Question: at which thickness of a film with (100) faces does the electron affinity of HfO2 (P4_2/nmc) reach 1.308 eV, within 0.010 eV? Answered by calculations with HSE06@PBE in GPAW. Structures: relaxed with PBEsol before these calculations. Only the settings 3.6, 7.1, 10.7 and 14.2 Å are available for calculation.

First result, at 7.1 Å, is 1.457 eV. Since the value is too high and one run cannot show the direction, the next run is at 10.7 Å. It gives 1.356 eV.

Right direction, too short. Next run at 14.2 Å: 1.309 eV. The result lies within the tolerance around the target 1.308 eV. The search stops after three runs.